# Selection from films with (110) faces on the basis of work function

For a set of 15 films with (110) faces, a candidate with a work function of 4.17 eV, within 0.04 eV, was sought. The calculations were performed with SIESTA and PBE, one candidate at a time.

For each candidate, the mean nearest-neighbour distance obtained in earlier calculations is summarized in the table below.

```
candidate        crystal structure                    film  mean nearest-neighbour distance (Å)
FeMo(110)                        –  9 Å, Fe at the surface                                 2.52
Al(110)                        fcc                   7.1 Å                                 2.80
TiTaAlRu(110)                    –  9 Å, Al at the surface                                 2.68
NiPtSi2(110)                     –  9 Å, Ni at the surface                                 2.35
CoTe2(110)                    Pa-3                   4.4 Å                                 2.48
Cu3Au2Sn10(110)                  –  8 Å, Au at the surface                                 2.63
In(110)                        bcc                   5.4 Å                                 3.31
WP(110)                     I4_1md                   3.4 Å                                 2.41
MgScZnPt(110)                    –  9 Å, Mg at the surface                                 2.74
MgRh(110)                CsCl type                   8.8 Å                                 2.69
Ta(110)                        bcc                  16.3 Å                                 2.83
AlNi(110)                CsCl type                  10.1 Å                                 2.47
MgAu(110)                CsCl type                   9.2 Å                                 2.83
AlNi2Ge(110)                     –  8 Å, Ge at the surface                                 2.47
IrO2(110)                   rutile                   9.5 Å                                 1.97
```

Earlier results for films with (110) faces show that those with a larger mean nearest-neighbour distance mostly have a smaller work function. This trend was used to guide the choice of candidates. The first candidate was AlNi(110), for which a work function of 4.56 eV was obtained. Since the value exceeded the target, TiTaAlRu(110), with a larger mean nearest-neighbour distance of 2.68 Å, was calculated next, yielding 4.19 eV. Agreement within the tolerance was thereby obtained, and the search among the crystals was ended after two runs.